### The pressure required for a target minimum optical phonon frequency in S (P3_221)

We sought the pressure at which the minimum optical phonon frequency of S (P3_221) reaches 208 cm⁻¹ within 4 cm⁻¹, using PBE+D3(BJ) calculations in VASP. Calculations are available only at the following settings: 0, 1.5, 3 and 4.5 GPa.

At 3 GPa, the calculation gives 187 cm⁻¹. As the result lies below the target and a single run does not indicate which way to proceed, we tried 4.5 GPa, which gives 206 cm⁻¹. With the target of 208 cm⁻¹ reproduced within the tolerance, the search is complete.